The density of Ge2N2O (Imm2) is to be brought to 3.61 g/cm³, within 0.08 g/cm³. The required share of Ge replaced by Si is found by runs with PBE, done in CP2K 2026.2. No settings other than 0, 25, 50, 75 and 100 % can be used for the runs.

At 25 %, a first value of 4.05 g/cm³ is obtained. This result is too high. To find the direction, a second run is needed. At 50 %, it gives 3.66 g/cm³. The result is close enough to 3.61 g/cm³, and the search is complete.